**Setting the band gap of RbPbBr3 (cubic perovskite) by adjusting the pressure**

Using PBE as run in CP2K, calculations are performed for RbPbBr3 (cubic perovskite) at several values of the pressure until its band gap lies within 0.050 eV of 1.631 eV. Only the settings 0, 2, 4 and 6 GPa are available for the runs.

The search begins at 4 GPa, where the result is 0.954 eV.

This falls short of the target. To learn which way the setting has to go, a second run is made at 0 GPa, giving 1.629 eV. With this result the target of 1.631 eV is met within the tolerance, and the search ends.